**The biaxial strain in the (111) plane required for a prescribed volume per atom in HfS2 (Fd-3m)**

This search targets a volume per atom of 22.932 Å³ (within 0.070 Å³) for HfS2 (Fd-3m) by varying the biaxial strain in the (111) plane. All runs use PBE in VASP. The settings available to me were -2, -1, 0, +1 and +2 %, and I have no results in between.

A first calculation at −2 % results in 22.542 Å³. At this point my result was too low. It is known that stretching a crystal usually gives it more volume, so the next setting I chose was −1 %, and it yielded 22.914 Å³. This is close enough to 22.932 Å³ to meet the tolerance, and I stopped there.